# Finding the strain along [001] under uniaxial stress that gives TiPd (Pmma) the wanted uniaxial stress

Our question is this: which strain along [001] under uniaxial stress brings the uniaxial stress of TiPd (Pmma) to -1.878 GPa, to within 0.200 GPa? To find out, we run calculations with SOGGA in VASP. One practical point before we go on: calculations can be done only at -1, -0.5, +0.5 and +1 %.

The calculation at +1 % comes first and gives 1.914 GPa. The current result is too high. We can use what we know, namely that more stretching needs more tensile stress, to pick +0.5 % as the next setting. It gives 0.960 GPa.

The linear estimate from the last two runs is about -0.99 %. The closest setting we can use is -1 %, which gives -1.904 GPa. Good, that lies within the tolerance of the target value. The search ends here.

Below you will find all of the runs above, listed in the order in which they were done.

```json
[
  {"strain (%)": 1, "uniaxial stress (GPa)": 1.914},
  {"strain (%)": 0.5, "uniaxial stress (GPa)": 0.960},
  {"strain (%)": -1, "uniaxial stress (GPa)": -1.904}
]
```